**Mo4Te2Se3S3 (P3m1): choosing the biaxial strain in the (0001) plane to reach a target mean nearest-neighbour distance**

This section describes a search: at which biaxial strain in the (0001) plane does the mean nearest-neighbour distance of Mo4Te2Se3S3 (P3m1) come to 2.517 Å, within 0.001 Å? The calculations were done with PBE+D3(BJ), using VASP 6.6.1. The choice is limited to 0, +0.8, +1.6 and +2.4 %. Runs at other settings are not possible.

The search begins at 0 %, with a result of 2.511 Å.

The result so far is too low, and stretching a crystal usually moves its atoms apart. On that basis the search continues with +1.6 %, which returns 2.522 Å.

The last two points, joined by a straight line, suggest about +0.87 %. We take the nearest available setting, +0.8 %, which gives 2.517 Å.

This is within the tolerance, so the search ends here.